Finding the right biaxial strain in the (0001) plane for a target minimum direct gap in MoS2 (P6_3/mmc)

My question here is simple: what biaxial strain in the (0001) plane brings the minimum direct gap of MoS2 (P6_3/mmc) to 2.03 eV, give or take 0.02 eV? To find out, I ran non-SCC DFTB+LJ calculations in DFTB+ 25.1. I used crystal structures that had already been relaxed with PBE+D3(BJ). The settings available to me were limited to -1, 0, +1 and +2 %.

I started at 0 % and got 2.18 eV. The result is too high, and I do not yet know which way to turn. At -1 %, I get 2.34 eV. By a straight line through the last two points, the target should lie around +0.9 %. At +1 %, the nearest setting, the result is 2.04 eV. That meets the target: at +1 %, the value is 2.04 eV, after three runs in total.